A chosen elastic constant C11 sought among crystals that contain mercury

Calculations with MACE-MPA-0+D3(BJ) in MACE were used to find, among 12 crystals that contain mercury, one whose elastic constant C11 is 18 GPa, within 1 GPa. One candidate was calculated at a time. The volume per atom of each candidate is known from earlier calculations and is listed below.

```
candidate   structure  volume per atom (Å³)
ZnHgSe2        P6_3mc                 25.97
Hg2GeSnP4         I-4                 23.58
CdHgTeSe         P3m1                 32.33
Cd4Hg2SeS5       P3m1                 26.16
MgHgS2           P3m1                 24.18
Cu2HgSiTe4      I-42m                 27.74
HgZnTe2           R3m                 31.83
Cd3Hg3Se5S       P3m1                 28.68
HgI2         P4_2/nmc                 40.51
ZnHg2Te2S        P3m1                 29.95
ZnHgSe2           R3m                 26.01
Zn3Hg3Te5S       P3m1                 30.35
```

Earlier results for crystals that contain mercury show that those with a larger volume per atom mostly have a lower elastic constant C11, and this was used to guide the choice of candidates.

1. A value of 98 GPa was obtained for Hg2GeSnP4, the first candidate.
2. The result exceeded the target, and HgI2, whose volume per atom was 40.51 Å³, was chosen for its larger volume per atom. It gave 18 GPa.

This agrees with the target of 18 GPa within the tolerance, and the search was concluded with this crystal. In total, two runs were made.